# Screening crystals that contain scandium by density

The target was a density of 10.23 g/cm³, within 0.30 g/cm³, among 11 crystals that contain scandium. Calculations used LDA in the unnamed code, one candidate at a time.

The table below gives the known mean atomic mass of every candidate.

```
candidate    structure  mean atomic mass (u)
ScAl         CsCl type                    36
ScZr           WC type                    68
ScAl7N8           P3m1                    22
ScPd3       Cu3Au type                    91
ScIr         CsCl type                   119
ScCu2           I4/mmm                    57
ScAl2      cubic Laves                    33
Sc3In       Cu3Au type                    62
ScAl3N4         P6_3mc                    23
YSc            WC type                    67
Sc2BC2          I4/mmm                    25
```

Earlier results for crystals that contain scandium showed that those with a higher mean atomic mass mostly had a higher density. This trend guided the choice of candidates.

The search began with Sc2BC2, which gave 3.69 g/cm³. Since the value fell short of the target, ScPd3 was chosen for its higher mean atomic mass of 91 u. Its result was 10.18 g/cm³. It matched 10.23 g/cm³ within the tolerance, which identified it as the crystal looked for. The search took two runs.